Picking one of the crystals that contain nitrogen by its band gap

Among 11 crystals that contain nitrogen, we are looking for one whose band gap is 1.772 eV, to within 0.100 eV. Each candidate is calculated in turn with RPBE in GPAW 26.7.0. For the geometry, we relied on structures that had already been relaxed with PBEsol. For every candidate, the mean atomic mass is known in advance and listed below.

| candidate | structure | mean atomic mass (u) |
|---|---|---|
| GaBSbN | R3m | 54 |
| Ge2SnN4 | P2_1/m | 46 |
| AlGaInN3 | P2_1 | 42 |
| Si3Ge3N8 | R3 | 30 |
| TaNbN | P1 | 96 |
| In3AsPN | P3m1 | 77 |
| Nb4C3N2 | C2/m | 48 |
| Ta2NbN3 | P3 | 83 |
| BaCSNCl | P2_1/m | 46 |
| Sc2InN3 | P3m1 | 41 |
| YAlGa2N4 | P3m1 | 39 |

For crystals that contain nitrogen, earlier results point to an opposite trend: a higher mean atomic mass mostly means a smaller band gap. That trend guides our choice.

We begin with Nb4C3N2, which gives 0.000 eV. The result is below the target. We therefore move to a lower mean atomic mass and try Si3Ge3N8 (30 u), which gives 3.166 eV. A linear estimate from the last two results suggests a mean atomic mass of roughly 38 u. YAlGa2N4, with 39 u, is the nearest candidate left, and its result is 2.013 eV. Joining the last two results with a straight line points to a mean atomic mass of about 41 u. Among the remaining crystals, Sc2InN3 is closest with 41 u. It yields 1.772 eV. That makes this crystal the one we wanted, and the search is done.